Here is how I found the pressure at which TiMo4 (R-3m) has a density of 9.256 g/cm³, to within 0.010 g/cm³. All runs were done with PBEsol in VASP. The settings open to us are 0, 2, 4 and 6 GPa, and no other values can be run.

The first run, at 0 GPa, gave 9.097 g/cm³.

Since the value was too low and pressure raises the density, the sensible next step was 4 GPa. It gave 9.262 g/cm³.

This run, at 4 GPa, gave 9.262 g/cm³, which is close enough to 9.256 g/cm³, and so two runs were enough.